Mean nearest-neighbour distance of Ga2AsP (R3m) as a function of biaxial strain in the (11-20) plane

The target is a mean nearest-neighbour distance of 2.415 Å for Ga2AsP (R3m), with a tolerance of 0.002 Å. The setting varied is biaxial strain in the (11-20) plane, and each point is calculated with PBE in GPAW 26.7.0. Runs are restricted to -1.5, -0.75, 0, +0.75 and +1.5 %, with no intermediate settings possible.

A first calculation at +0.75 % returns 2.435 Å. The search moves to −0.75 %, because the value is too high and stretching a crystal usually moves its atoms apart. The result there is 2.414 Å. The tolerance is met, and the search concludes. Interpolation between the runs puts the exact value of 2.415 Å at about −0.679 %.